Target: a refractive index of 1.43, within 0.06. Candidates: 13 crystals that contain germanium. Each is calculated with r2SCAN+D3(BJ)-ATM in the unnamed code, one at a time.

For each candidate, the band gap from earlier calculations is shown in the table.

| candidate | band gap (eV) |
|---|---|
| Ge3SnS8 (I-42m) | 1.37 |
| GeO2 (P1) | 4.45 |
| Hf3Ge3N8 (Imm2) | 1.26 |
| MgGeO3 (Cmcm) | 3.75 |
| ZnGeO3 (R-3) | 3.24 |
| ZnGeO3 (R3c) | 2.52 |
| SiGeO4 (P1) | 5.20 |
| Ti2SiGeO8 (I-4m2) | 3.12 |
| Mg2SiGeP4 (I-4) | 1.70 |
| Zr3Ge3N8 (Imm2) | 1.16 |
| Si3GeO8 (P1) | 5.78 |
| CdGeO3 (R-3) | 2.36 |
| Zn2SiGeP4 (I-4) | 1.38 |

Earlier results for crystals that contain germanium show that those with a larger band gap mostly have a lower refractive index. This guides the choice. The first candidate is Ge3SnS8. Its refractive index comes out at 2.36. Too high. Next is MgGeO3, whose band gap is larger at 3.75 eV. The result is 1.91. The value is above the target, so we pick a larger band gap. GeO2 has 4.45 eV and gives 1.51. This is too high. A crystal with a larger band gap is next: SiGeO4, with 5.20 eV. It gives 1.47. This meets the target of 1.43. The search ends here.